## Picking a crystal by lattice parameter a from among crystals of space group P3m1 that contain arsenic

Which of these 12 crystals of space group P3m1 that contain arsenic has a lattice parameter a of 3.5115 Å? We accept anything within 0.0100 Å and check candidates one by one with SevenNet-0+D3(BJ) calculations in SevenNet.

To guide the choice we have the mean atomic mass for all candidates, as listed here.

```
candidate     mean atomic mass (u)
Al3SbAs2                      58.8
Ga3AlAs4                      67.0
AlGaSbAs                      73.3
Bi5AsTe3Se3                  145.0
AlInAsP                       61.9
SrInAs                        92.5
B2SbAs                        54.6
GaInAsP                       72.6
Al2GaAs2P                     50.8
AlGa2InSbAs3                  78.5
BaInAs                       109.0
AlGa3In2As6                   76.3
```

Earlier results give a useful rule for crystals of space group P3m1 that contain arsenic: where the mean atomic mass is higher, the lattice parameter a is mostly larger as well. We let this guide the choice.

We start with AlGaSbAs, and its lattice parameter a comes out as 4.1505 Å.

The result exceeds the target, so a lower mean atomic mass is needed. B2SbAs has 54.6 u and gives 3.5143 Å.

This is the crystal we were looking for, so the search ends here.